# Finding the share of Ti replaced by Zr that gives HfTi3Si3Ge (Pm) the desired formation energy

The search described below seeks the share of Ti replaced by Zr at which HfTi3Si3Ge (Pm) has a formation energy of -0.778 eV/atom, within 0.007 eV/atom, with every run done with r2SCAN in the unnamed code. Runs are available at 0, 33.3, 66.7 and 100 % and at no other settings, which means the setting in question can only be one of these.

The initial run is made at 33.3 % and gives -0.798 eV/atom. The result falls short of the target, and a second point is needed to tell which way to move. At 0 %, the value is -0.763 eV/atom. Here the search stops short of success: the target -0.778 eV/atom lies between the results for 0 % and 33.3 %, with no setting in between, and neither result is within the tolerance. The closer one is 0 %, at -0.763 eV/atom, and linear interpolation suggests about 14 %.